**Tuning the c-axis product of resistivity and mean free path of In (I4/mmm) by pressure**

For In (I4/mmm), we want the pressure at which its c-axis product of resistivity and mean free path equals 7.743 ×10⁻¹⁶ Ω m² within 0.020 ×10⁻¹⁶ Ω m². Runs with PBE in FLEUR settle this. Calculations were possible only at 0, 1, 2, 3 and 4 GPa.

The first run, at 0 GPa, gives 7.880 ×10⁻¹⁶ Ω m².

Because the starting setting was already at the edge of the range, a result that is too high leaves the search with only one direction to move in. Trying 1 GPa next gives 7.753 ×10⁻¹⁶ Ω m².

That is close enough to the target of 7.743 ×10⁻¹⁶ Ω m², and the search stops after two runs.